The question was which of these 10 crystals of space group Fm-3m has a mean nearest-neighbour distance of 2.1793 Å, give or take 0.0300 Å. I ran the candidates one by one with PBEsol in the unnamed plane-wave code.

These are the known mean atomic masses of the candidates:

| candidate | mean atomic mass (u) |
|---|---|
| WMo3 | 117.92 |
| AlInFe6C2 | 50.09 |
| ScHg2SbO6 | 66.39 |
| Cu7Pd | 68.91 |
| Nb6AlSnC2 | 72.72 |
| Ca2GaOsO6 | 43.61 |
| TaAlPb2O6 | 71.83 |
| Cs2YInBr6 | 94.90 |
| Cs2AgBiCl6 | 79.54 |
| Al7Pt | 47.99 |

Earlier results for crystals of space group Fm-3m show that those with a higher mean atomic mass mostly have a larger mean nearest-neighbour distance. I used that to pick the next candidate.

1. The first run was for TaAlPb2O6. It gave a mean nearest-neighbour distance of 2.0997 Å.
2. Too low. Next was Cs2AgBiCl6, with a higher mean atomic mass of 79.54 u. The result was 2.8751 Å.
3. A linear estimate from the last two results points to a mean atomic mass near 72.62 u. The closest remaining candidate is Nb6AlSnC2 (72.72 u). The result was 2.3224 Å.

The search came up empty after three runs. For a target of 2.1793 Å, the results and the search rule say the mean atomic mass should lie between 71.83 u and 72.72 u. No untried candidate does. TaAlPb2O6 was the closest, at 2.0997 Å.